## Picking one of the crystals of three elements by its band gap

Among 14 crystals of three elements, we want one whose band gap is 2.23 eV, within 0.10 eV. The band gap comes from GLLB-SC calculations in GPAW 26.7.0, one crystal at a time. Structure relaxation was a separate step. It used another method, rev-vdW-DF2. For every candidate, the mean atomic mass is known in advance. Here it is.

\begin{tabular}{lr}
\hline
candidate & mean atomic mass (u) \\
\hline
Sc2Ge2S5 (P-3m1) & 43.9 \\
Sn2OF2 (C2/m) & 58.3 \\
ZnSnSe2 (R3m) & 85.5 \\
WMoTe4 (P-6m2) & 131.7 \\
GePb7O8 (Cm) & 103.2 \\
MgSnO2 (Aem2) & 43.8 \\
ZnPbTe2 (P3m1) & 131.9 \\
ZnGeO2 (C2/m) & 42.5 \\
ZrSeS (P3m1) & 67.4 \\
CaSnO2 (P4mm) & 47.7 \\
Sb2TeSe2 (R3m) & 105.8 \\
Ge4Te3S (Pm) & 88.2 \\
AlBN2 (Pmmn) & 16.5 \\
Pb4Se3S (Pmm2) & 137.2 \\
\hline
\end{tabular}

Among crystals of three elements, the band gap is mostly smaller where the mean atomic mass is higher. This is known from earlier results. We choose candidates with it in mind.

1. We start with ZnPbTe2. Its band gap comes out as 0.59 eV.
2. This falls short. We try Ge4Te3S, with a lower mean atomic mass of 88.2 u. It gives 0.52 eV.
3. Ge4Te3S gives a result further from the target. This contradicts the rule of thumb. Other things besides the mean atomic mass matter. We keep searching. We need a higher value, so we move to a lower mean atomic mass. MgSnO2 has 43.8 u and gives 2.22 eV.

So this crystal is the one we wanted. We stop.